In this protocol the net spin moment per atom of 13 sheets that contain sulfur is calculated one crystal after the other with PBE+D3(BJ) in VASP until one of them reaches 0.16 μB within 0.01 μB.

The following table lists the mean nearest-neighbour distance of each candidate, as known from earlier calculations.

| candidate | form | mean nearest-neighbour distance (Å) |
|---|---|---|
| NiPSeS2 | single layer | 2.16 |
| V4Te2Se3S3 | single layer | 2.43 |
| HfVS4 | 4 layers | 2.41 |
| NbCrS4 | single layer | 2.34 |
| VSnSe3S | 2 layers | 2.47 |
| VCrS4 | 2 layers | 2.32 |
| VMo2Se2S4 | 2 layers | 2.40 |
| VSn2S6 | 2 layers | 2.45 |
| TiVS4 | 2 layers | 2.36 |
| NbVS4 | single layer | 2.39 |
| VSeS | 2 layers | 2.38 |
| VSnSeS3 | 2 layers | 2.42 |
| MnGa2S4 | single layer | 2.31 |

In earlier results for sheets that contain sulfur, those with a larger mean nearest-neighbour distance have mostly shown a smaller net spin moment per atom, and the selection of candidates relies on this.

The search starts with MnGa2S4, whose net spin moment per atom is calculated to be 0.60 μB. To bring the value down toward the target, a crystal with a larger mean nearest-neighbour distance is chosen next: VSnSe3S, at 2.47 Å, which gives 0.14 μB. The straight line through the last two results hits the target near 2.46 Å in mean nearest-neighbour distance. Of the crystals left, VSn2S6 is nearest, with 2.45 Å. It comes out at 0.11 μB. The calculation for VSn2S6 does not follow the rule of thumb and leaves the value further from the target. The mean nearest-neighbour distance is therefore not the sole factor, and the search continues. To raise the value toward the target, a crystal with a smaller mean nearest-neighbour distance is chosen next: VSnSeS3, at 2.42 Å, which gives 0.13 μB. By a straight line through the last two results, the target lies near a mean nearest-neighbour distance of 2.37 Å. VSeS comes closest among the rest (2.38 Å) and gives 0.29 μB. From the last two results on a straight line, the target lies at about 2.41 Å in mean nearest-neighbour distance. The run on HfVS4 (2.41 Å) gives 0.17 μB. This crystal thus meets the target within the tolerance, which concludes the search after six runs.